Task: find which of 13 crystals that contain selenium has an effective electron mass of 0.286 mₑ, within 0.009 mₑ. The effective electron mass is calculated for one candidate at a time with LDA in CP2K.

The candidates and their minimum direct gaps, as obtained in earlier calculations, are listed here.

| candidate | minimum direct gap (eV) |
|---|---|
| Cd2TeSe (P-4m2) | 0.344 |
| Al2Cd2Se5 (P-3m1) | 0.299 |
| Mg3Se2S (P-3m1) | 2.441 |
| Ga2TeSe (P6_3mc) | 0.311 |
| As2Se3 (C2/m) | 0.492 |
| Pb2SeS (P3m1) | 0.849 |
| Zn5Se2S3 (Cm) | 1.457 |
| MgCd2HgSe4 (I-42m) | 0.474 |
| Al2SeS (P6_3mc) | 2.250 |
| Zn3Hg2SeS4 (Imm2) | 0.417 |
| GaIn2Se3 (C2/m) | 1.014 |
| ZnCd3Se4 (Pm) | 0.497 |
| MgCdSeS (P3m1) | 1.162 |

Among crystals that contain selenium, a larger minimum direct gap has mostly gone with a larger effective electron mass in earlier results, and the search uses this to choose the next candidate.

The search begins with GaIn2Se3, for which the result is 0.171 mₑ.

Since the result is below target, Zn5Se2S3 is chosen for its larger minimum direct gap of 1.457 eV. It gives 0.136 mₑ.

Contrary to the guiding rule, Zn5Se2S3 is further from the target. Other factors besides minimum direct gap are involved, and the search goes on. Since the result is below target, Mg3Se2S is chosen for its larger minimum direct gap of 2.441 eV. It gives 0.286 mₑ.

The search ends here with this crystal. Total: three runs.